Search over biaxial strain in the (0001) plane for a target minimum direct gap of ScAl6InN8 (R-3m)

For ScAl6InN8 (R-3m), the question was at which biaxial strain in the (0001) plane its minimum direct gap would equal 2.20 eV, within 0.01 eV. It was answered with PBE calculations run in SIESTA. The calculations could be set up only at the following settings: -1, 0, +1 and +2 %.

A first run was made at -1 %, giving 2.10 eV. Starting from an extreme setting gave a value that was too low. With every remaining setting on one side, +1 % was tried next, and the result was 2.29 eV.

A straight line through the last two runs reached the target at about +0.1 %. The nearest available setting was 0 %, which gave 2.20 eV. Since this lay within the tolerance, the search was complete.